**Picking out one of the films with (110) faces by its electron affinity**

Our goal is an electron affinity of 0.8 eV, within 0.1 eV, among 13 films with (110) faces. We compute the electron affinity of one candidate after another with TPSS in VASP. Before these calculations, we relax the crystal structures with PBEsol. The next table collects the band gap for each candidate, as found in earlier calculations.

```
candidate      crystal structure                     film  band gap (eV)
In2TeS(110)               Pmn2_1                    7.8 Å           0.87
CdSe(110)            zinc blende                   12.9 Å           1.37
YN(110)                rock salt                    6.9 Å           1.04
Mg3ZnO4(110)                   –  12 Å, Zn at the surface           1.47
MgO(110)                       –  12 Å, Mg at the surface           2.34
RbH(110)               rock salt                   16.8 Å           2.55
In3As2P(110)              C222_1                    5.7 Å           1.30
CsCl(110)              CsCl type                   11.5 Å           4.70
LiCl(110)              rock salt                   14.3 Å           5.48
ScAlGaN3(110)               I4mm                    8.6 Å           1.68
Mg3Zn2O5(110)                  –   7 Å, Zn at the surface           1.13
K2HgO2(110)               I4/mmm                    8.3 Å           2.48
Si3Ge2(110)                 C2/m          7.7 Å, H-capped           1.54
```

The choice follows a trend seen in earlier results for films with (110) faces. Those with a larger band gap mostly have a smaller electron affinity.

First we calculate K2HgO2(110), which gives an electron affinity of 1.6 eV. We need a lower value, so we choose RbH(110), with a larger band gap of 2.55 eV. Its result is 0.7 eV. This crystal meets the requirement, and we end the search.